At what share of Ga replaced by Al does the lattice parameter c of GaBP2 (R3m) come to 17.74 Å, within 0.01 Å? Calculations with PET-MAD-S 1.6+D3(BJ) in UPET 0.3.1 will settle this. We should keep in mind that runs can only be made at the following settings: 0, 33.3, 66.7 and 100 %.

Starting at 33.3 %, we find 17.65 Å. The result lies below the target, and one run alone does not tell us the direction. At 0 % we get 17.55 Å. A straight line through the last two runs reaches the target at about 63 %. The nearest available setting is 66.7 %, and it gives 17.74 Å. This result is within the tolerance, so the search is finished.